At which pressure does ReMoS4 (P-3m1) attain a density of 6.42 g/cm³, within a tolerance of 0.01 g/cm³? Calculations with rev-vdW-DF2 in CP2K are used to answer this. Calculations are available only at the following settings: 0, 0.5, 1 and 1.5 GPa.

Starting at 0 GPa, the value obtained is 6.36 g/cm³. With the value too low, the relation that pressure raises the density determines the side on which to continue. The run at 1 GPa returns 6.48 g/cm³.

Fitting a straight line to the two most recent runs gives an estimate of about 0.50 GPa. The nearest setting that can be used is 0.5 GPa, where the result is 6.42 g/cm³. As this lies within the tolerance, the search terminates here.

A complete record of the runs described above, in the order of execution, is given below.

```
pressure (GPa)  density (g/cm³)
0                          6.36
1                          6.48
0.5                        6.42
```